The question is which of 12 crystals that contain mercury has a volume per atom of 29.5 Å³, to within 0.3 Å³. To answer it, we calculate the volume per atom candidate by candidate, using r2SCAN in VASP 6.6.1.

Before we start, the table shows the known mean atomic mass of every candidate.

| candidate | mean atomic mass (u) |
|---|---|
| Na2HgSnSe3S (Cm) | 79.3 |
| Al2HgS4 (I-4) | 54.7 |
| CuAgHgSiS4 (I-4) | 66.0 |
| Zn3CdHgSe5 (Imm2) | 90.4 |
| SrHg (CsCl type) | 144.1 |
| Hg6TeSe3S2 (P3m1) | 136.0 |
| CdHgS2 (Pca2_1) | 94.3 |
| ZnHg2Se3 (P3m1) | 117.2 |
| ZnHg2Te3 (P3m1) | 141.6 |
| HgPb2S3 (Immm) | 118.5 |
| Zn2HgTe2S (P3m1) | 103.1 |
| ZnHgSe2 (R3m) | 106.0 |

For crystals that contain mercury, a higher mean atomic mass mostly goes with a larger volume per atom, as earlier results show. That helps us decide which candidate to try.

We begin with Zn2HgTe2S, and the result is 27.7 Å³. To bring the value up, we go to a crystal with a higher mean atomic mass: HgPb2S3, at 118.5 u. This gives 24.8 Å³. This time the rule of thumb did not work: the result for HgPb2S3 moved away from the target. Other things besides the mean atomic mass matter, and the search goes on. To bring the value up, we go to a crystal with a higher mean atomic mass: SrHg, at 144.1 u. This gives 31.3 Å³. With a straight line through the last two results, the target should be at a mean atomic mass of about 137.0 u. Nearest to that among the rest is Hg6TeSe3S2, at 136.0 u, which gives 29.4 Å³. This crystal meets the target of 29.5 Å³, so no more candidates need to be checked. In total the search took four runs.